### A search among crystals of four elements for a target effective hole mass

Which of 13 crystals of four elements has an effective hole mass of 1.0 mₑ, within a tolerance of 0.1 mₑ? To answer this, the effective hole mass of individual candidates is calculated in turn with PBEsol in the unnamed code. The band gap of each candidate is known from earlier calculations and is listed in the following table.

| candidate | band gap (eV) |
|---|---|
| Hf2SiSnO8 (Immm) | 2.040 |
| Zn2SiSnP4 (I-4) | 1.077 |
| Al2GaB3N6 (P3m1) | 3.427 |
| BeAl2SiP4 (I-42m) | 1.167 |
| LaAl2BiO6 (P4_2/mcm) | 2.853 |
| LuYAl2O6 (I-42m) | 3.760 |
| Al2Ga4As3P3 (P1) | 1.295 |
| LaTaPb2O6 (I4/m) | 1.500 |
| ZrHf2Pb3O9 (P4mm) | 2.139 |
| MgZnCd2O4 (Amm2) | 0.366 |
| YV2InO8 (I-4) | 2.031 |
| Al3Ga2InP6 (Pm) | 1.345 |
| BaNa2SiS4 (I-42m) | 2.837 |

Earlier results for crystals of four elements show that those with a larger band gap mostly also have a larger effective hole mass. This tendency guides the choice of candidates here. The search begins with Zn2SiSnP4, for which the calculation gives 0.2 mₑ. The result is below the target, which points to a crystal with a larger band gap. For ZrHf2Pb3O9, with a band gap of 2.139 eV, the value obtained is 0.6 mₑ. Drawing a straight line through the two most recent results, the target corresponds to a band gap of roughly 3.201 eV. Among the candidates left, Al2GaB3N6, with 3.427 eV, lies closest, and its calculation gives 0.7 mₑ. To raise the result, a candidate with a larger band gap is selected, namely LuYAl2O6 (3.760 eV). It yields 1.0 mₑ. With this result, the crystal sought has been found, the target of 1.0 mₑ having been met after four runs.